### Finding the strain along [100] under uniaxial stress at which TiWO5 (Pmc2_1) reaches a set minimum direct gap

Goal: a minimum direct gap of 1.84 eV for TiWO5 (Pmc2_1), within 0.01 eV, by adjusting the strain along [100] under uniaxial stress. All runs use HSE06 in VASP 6.6.1. The geometries come from a prior relaxation carried out with PBEsol. In this workflow I am limited to the settings -0.75, 0, +0.75 and +1.5 %.

I start at 0 %, which gives 1.94 eV.

The value is above the target. With a single run I cannot tell which direction lowers it, so I try -0.75 % next and get 2.05 eV.

Drawing a straight line through the last two points, I expect the target at about +0.68 %. The run at +0.75 %, the nearest setting, gives 1.84 eV.

This result is close enough to the target of 1.84 eV, and I end the search after three runs.